The question here: at what share of Al replaced by Ga does the density of Al4SbAs3 (P-43m) reach 3.898 g/cm³, within 0.070 g/cm³? We answer it with MACE-MPA-0+D3(BJ) calculations in MACE. Only the settings 0, 25, 50, 75 and 100 % can actually be computed here.

At 25 %, the first result is 4.287 g/cm³. This lies above the target. To see which way the value moves, we run at 50 % as well and get 4.645 g/cm³.

That step went the wrong way, so we try 0 %, on the other side. It gives 3.932 g/cm³. That is within the tolerance, so the search ends here after three runs.